# Search over strain along [0001] under uniaxial stress for a chosen density of Si5SnC6 (P3m1)

I want the strain along [0001] under uniaxial stress that brings the density of Si5SnC6 (P3m1) to 4.093 g/cm³, within 0.007 g/cm³, and I find it through PBEsol calculations in the unnamed plane-wave code. The available settings are -4.5, -3, -1.5 and 0 %. I cannot run the calculation at any other value.

The first run, at -4.5 %, gives 4.227 g/cm³. So far the result has been too high. Stretching a crystal usually lowers its density, which is why I chose -3 % for the next run. The result was 4.181 g/cm³.

The straight line through the last two results crosses the target at about -0.1 %. At the nearest setting, 0 %, I get 4.088 g/cm³. The value is within the tolerance, which completes the search in three runs.

For reference, here are all the runs from this workflow in the order in which they were carried out.

| strain (%) | density (g/cm³) |
|---|---|
| -4.5 | 4.227 |
| -3 | 4.181 |
| 0 | 4.088 |